### Finding the biaxial strain in the (001) plane that gives GdScO3 (Pnma) the volume per atom we want

This example shows how to search for the biaxial strain in the (001) plane that brings the volume per atom of GdScO3 (Pnma) to 12.474 Å³, within 0.010 Å³. Each run is a rigid-ion Morse calculation in LAMMPS 22 Jul 2025. Runs are possible at -1.5, -1, -0.5 and 0 %, and at no other settings in between or beyond these.

Our first calculation is at 0 %. The result is 12.699 Å³.

With the value currently too high, we can use the fact that stretching a crystal usually gives it more volume. This points us to −1 %, which gives 12.550 Å³.

If we draw a straight line through the last two results, it meets the target at roughly −1.51 %. We therefore run at −1.5 %, the closest available setting, and get 12.476 Å³.

This is near enough to 12.474 Å³, so we stop after three runs.

Here, in order, is the full list of runs that we have just worked through.

| strain (%) | volume per atom (Å³) |
|---|---|
| 0 | 12.699 |
| −1 | 12.550 |
| −1.5 | 12.476 |